Which of these 14 crystals of the CsCl type has a lattice parameter a of 3.06 Å, to within 0.03 Å? We find out by calculating candidates one after another with PBEsol in SIESTA.

Each candidate's mean atomic mass is known beforehand and is listed here.

```
candidate,mean atomic mass (u)
FeNi,57.3
LuHg,187.8
YZn,77.1
RuGe,86.8
TiAu,122.4
YCd,100.7
SiSn,73.4
SbAs,98.3
ZrCu,77.4
BeNi,33.9
MnRu,78.0
NbCu,78.2
VRu,76.0
YHg,144.7
```

Earlier work on crystals of the CsCl type gives a useful rule of thumb: higher mean atomic mass, mostly larger lattice parameter a. That is what steers the next pick. For the first candidate, YHg, the lattice parameter a is 3.62 Å. Above target, so on to NbCu, where the mean atomic mass is lower (78.2 u). It gives 3.08 Å. So this is the one, and the search ends here.